Calculations with LDA in SIESTA determine at which thickness of a film with (010) faces the band gap of ZnCdSe2 (Cm) reaches 1.654 eV, to within 0.050 eV. The geometries used here were relaxed with PBEsol in an earlier step. No setting other than 4.1, 6.2, 8.3 and 10.3 Å can be run.

At 4.1 Å, the first run yields 2.619 eV. The opening run, at an extreme setting, gave too high a value. That leaves settings on a single side. Next is 6.2 Å, with a result of 2.051 eV. Right direction, not far enough. The run at 10.3 Å gives 1.664 eV. The value falls within the tolerance, and no further runs are needed.